To answer at which pressure the density of K2GaBO4 (F-43m) reaches 3.45 g/cm³ within 0.01 g/cm³, runs with r2SCAN in the unnamed code are carried out. Only the settings 0, 2.5, 5 and 7.5 GPa were available for the runs.

At 7.5 GPa, the first run yields 3.63 g/cm³. It is known that pressure raises the density. With the present value too high, the next run therefore uses 2.5 GPa, which yields 3.51 g/cm³. From a straight line through the last two points, about 0.0 GPa should reach the target. Running at the nearest setting, 0 GPa, gives 3.44 g/cm³. This is within the tolerance, so the search ends here.